A scan over the pressure to reach a wanted density for Co3Ni2Pd5 (P3m1)

This search asks which pressure gives Co3Ni2Pd5 (P3m1) a density of 10.586 g/cm³, within 0.020 g/cm³. The calculations are done with SevenNet-0 in SevenNet 0.13.0. Runs can be done at 0, 2.5, 5 and 7.5 GPa, but not at any setting in between or beyond.

Our starting point is 0 GPa, which gives 10.228 g/cm³. Physics helps here: pressure raises the density. As the current value is too low, we move to 5 GPa. The result is 10.484 g/cm³. Drawing a straight line through the last two points puts the target near 7.0 GPa, so we run at 7.5 GPa, the closest setting available, and get 10.599 g/cm³. That falls close enough to 10.586 g/cm³, and the search is done.